Search among crystals that contain niobium for a given maximum zone-centre phonon frequency without LO shift

The target was a maximum zone-centre phonon frequency without LO shift of 225.16 cm⁻¹, within 20.00 cm⁻¹, among 12 crystals that contain niobium. Each candidate was calculated separately with PET-MAD-S 1.6 in UPET 0.3.1.

Values of the volume per atom, taken from earlier calculations, were available for all candidates and are listed below.

| candidate | structure | volume per atom (Å³) |
|---|---|---|
| Nb8C3N5 | Pmmm | 11.1 |
| NbVGa6 | C2/m | 15.0 |
| Zr2Ti2NbN5 | C2/m | 10.9 |
| Ca4ScNbSe8 | C2/m | 27.0 |
| TiNbAl6 | C2/m | 15.7 |
| LiNbO3 | P2_1/c | 12.0 |
| Nb3Al | Fm-3m | 17.5 |
| NbN | WC type | 11.0 |
| NbAsSe4 | Cmmm | 24.7 |
| TaNbN2 | Pc | 10.8 |
| TaNbN | P4/nmm | 13.0 |
| Nb5MoP3C3 | P3m1 | 13.4 |

Among crystals that contain niobium, a larger volume per atom had mostly gone with a lower maximum zone-centre phonon frequency without LO shift in earlier results, and the candidates were chosen accordingly.

The first candidate, NbN, gave a maximum zone-centre phonon frequency without LO shift of 513.76 cm⁻¹.

Since the value was above the target, the search moved to a larger volume per atom with Nb3Al, at 17.5 Å³, which gave 298.50 cm⁻¹.

The result exceeded the target, and NbAsSe4, whose volume per atom was 24.7 Å³, was chosen for its larger volume per atom. It gave 228.64 cm⁻¹.

The result matched the target of 225.16 cm⁻¹ within the tolerance, so this crystal was the one sought.